Which of these 11 films that contain scandium has an ionisation energy of 6.8 eV, within 0.1 eV? We calculate the ionisation energy for one candidate at a time, using r2SCAN in VASP 6.6.1. Keep in mind that the structures were first relaxed with PBE, and only then were the values calculated with another method.

Earlier calculations give us the band gap of every candidate, listed here:

```
candidate          crystal structure                    film  band gap (eV)
ScInN2(11-20)                   R-3m                   9.9 Å            0.6
Sc2Se3(010)                     Pnma                   5.7 Å            1.6
ScGaO3(001)                     C2/m                  11.7 Å            3.0
ScAlO3(100)                     C2/m                  12.5 Å            4.7
Y3Sc2InN6(010)                     –   7 Å, Y at the surface            1.2
ScNbO4(001)                   I4_1/a                   8.0 Å            3.6
YScN2(110)                    P4/mmm                  21.3 Å            0.4
Sc3Al2GaN6(11-20)                  –  9 Å, Ga at the surface            1.2
Sc3Al2BN6(11-20)                   –   9 Å, B at the surface            1.1
YSc5N6(100)                     C2/m                   6.9 Å            0.6
Sc3AlN4(11-20)                  R-3m                   6.3 Å            1.5
```

For films that contain scandium, a larger band gap mostly goes with a higher ionisation energy, as earlier results show. That helps us decide which candidate to try.

We begin with Sc3Al2BN6(11-20), and the result is 3.8 eV. Too low. So we look for a larger band gap and choose ScNbO4(001), at 3.6 eV. Its result is 7.9 eV. A straight line through the last two results puts the target at a band gap of about 2.9 eV. Of the crystals left, ScGaO3(001) comes nearest, with 3.0 eV, and it gives 6.9 eV. That is the crystal we wanted. The search ends here.